On the choice of thickness of a film with (001) faces that gives PbTe (rock salt) a desired ionisation energy

Calculations with PBEsol in CP2K 2026.2 are used to determine the thickness of a film with (001) faces at which PbTe (rock salt) attains an ionisation energy of 4.287 eV, to within 0.004 eV. It should be kept in mind that the available settings are restricted to 6.6, 9.8, 13.1 and 16.4 Å, and no calculation can be performed between or beyond them.

At 13.1 Å, the starting point, the result is 4.277 eV. The result falls short of the target. With only one run it is not yet known which way the setting should change, so a second run follows at 16.4 Å, and it yields 4.287 eV. The result falls within the tolerance of the target, and the search is complete after two runs.